# Screening crystals of space group Cmc2_1 by volume per atom

This search uses MACE-MPA-0 in MACE to calculate the volume per atom of 10 crystals of space group Cmc2_1, one at a time, until one comes to 11.40 Å³ within 0.60 Å³. Each candidate's mean atomic mass is already available. Here they are.

```
candidate	mean atomic mass (u)
Si2N2O	20
Zn3Se2S	64
Mg2CdSe2S	59
Sc2SiO5	25
GaB2As3	53
Ba2PbAs2	126
GePbO2	78
Na2SiO3	20
YAl2N3	31
WP2	82
```

Earlier results for crystals of space group Cmc2_1 show that those with a higher mean atomic mass mostly have a larger volume per atom, which helps guide the choice. The search opens with YAl2N3, and the result is 12.67 Å³. That is too high, so a crystal with a lower mean atomic mass is next: Sc2SiO5, whose mean atomic mass is 25 u. It gives 11.71 Å³. That is a match, which ends the search after two runs.